Problem: which of 14 crystals that contain phosphorus has a minimum direct gap of 0.50 eV, within 0.07 eV? We calculate the minimum direct gap one candidate at a time, with vdW-DF-cx in SIESTA. We already know the volume per atom for every candidate from earlier calculations. They are collected in the following table.

| candidate | structure | volume per atom (Å³) |
|---|---|---|
| Al5As4P | R3m | 22.88 |
| Li3P | P6_3/mmc | 15.20 |
| MgGeP2 | Pna2_1 | 22.84 |
| K3P | P6_3/mmc | 34.67 |
| GaAsP2S6 | R3 | 22.00 |
| GaP | zinc blende | 20.83 |
| ZrPCl | P-4m2 | 21.21 |
| Al3CuP2Te2 | P-4m2 | 24.18 |
| Mg2PBr | R3m | 27.92 |
| Al2AsP | R3m | 22.12 |
| Zn2Si2As3P | C2 | 21.38 |
| AlGa2As2P | Cm | 22.63 |
| PHF2 | P2_12_12_1 | 11.85 |
| Na3P | P6_3/mmc | 23.92 |

We can use a trend found in earlier results for crystals that contain phosphorus. In these crystals, the minimum direct gap is mostly smaller where the volume per atom is larger. That guides our choice.

The first candidate is GaP. Its minimum direct gap comes out as 1.71 eV.

This is too high. So we choose a crystal with a larger volume per atom: Mg2PBr, with 27.92 Å³. It gives 0.49 eV.

That is close enough to 0.50 eV. This crystal is our answer.